Search over biaxial strain in its plane for a set mean nearest-neighbour distance of GeSb2Te2Se2 (single layer)

The question is which biaxial strain in its plane brings the mean nearest-neighbour distance of GeSb2Te2Se2 (single layer) to 2.8345 Å, within 0.0008 Å. Calculations with PET-OMAD-S in UPET answer it. The set of possible settings is limited to -1.5, -0.75, 0, +0.75 and +1.5 %.

Starting at 0 % yields 2.8425 Å. So far the result is too high. Since stretching a crystal usually moves its atoms apart, the next setting is -0.75 %. It gave 2.8386 Å. A straight line through the last two runs reaches the target near -1.54 %. The nearest available setting is -1.5 %. It gives 2.8349 Å. The result lies within the tolerance. No further runs are needed.

All runs appear below in the order in which they were made.

\begin{tabular}{lr}
\hline
strain (\%) & mean nearest-neighbour distance (Å) \\
\hline
0 & 2.8425 \\
-0.75 & 2.8386 \\
-1.5 & 2.8349 \\
\hline
\end{tabular}